Tuning the mean nearest-neighbour distance of Ag (fcc) by changing the pressure

Using EAM in LAMMPS 22 Jul 2025, we will search for the pressure at which the mean nearest-neighbour distance of Ag (fcc) comes to 2.84 Å, allowing a deviation of 0.01 Å. In this tutorial, the only settings we can run are 0, 2, 4 and 6 GPa.

To begin, a run at 2 GPa yields 2.87 Å.

So far the value is too high. Since pressure usually brings the atoms closer together, the next setting should lie on the side this points to, so we try 4 GPa. It gives 2.86 Å.

Right direction, not far enough. So the next setting is 6 GPa, and the result is 2.84 Å.

This result is close enough to the target of 2.84 Å, and the search stops here after three runs.

To keep track of what we did, the next table gathers each run in the order it was made.

| pressure (GPa) | mean nearest-neighbour distance (Å) |
|---|---|
| 2 | 2.87 |
| 4 | 2.86 |
| 6 | 2.84 |